The aim is to find, among 8 crystals of space group Cm that contain sulfur, a crystal whose effective electron mass is 0.084 mₑ to within 0.004 mₑ. Candidates were calculated one after another using LDA in SIESTA 5.4.2. The minimum direct gap of each candidate is known from earlier calculations and is listed in the table below.

```
candidate    minimum direct gap (eV)
Ga3Se2S                         0.94
Na2MgSnSe3S                     1.01
Zn3Cd3Te5S                      0.67
AlGaS3                          1.23
Mg4TeSe2S                       2.02
Ga2In2SeS3                      0.84
MgPb3Se2S2                      1.08
GaInSeS                         1.26
```

For crystals of space group Cm that contain sulfur, earlier results indicate that the effective electron mass is mostly larger where the minimum direct gap is larger. The choice of candidates follows this tendency.

1. The value obtained for MgPb3Se2S2, the starting candidate, is 0.218 mₑ.
2. The next candidate is Zn3Cd3Te5S, selected for its smaller minimum direct gap of 0.67 eV, since the previous value was too high. Its result is 0.081 mₑ.

Since the value is within the tolerance, this crystal is identified as the one sought, and no further candidates need to be examined.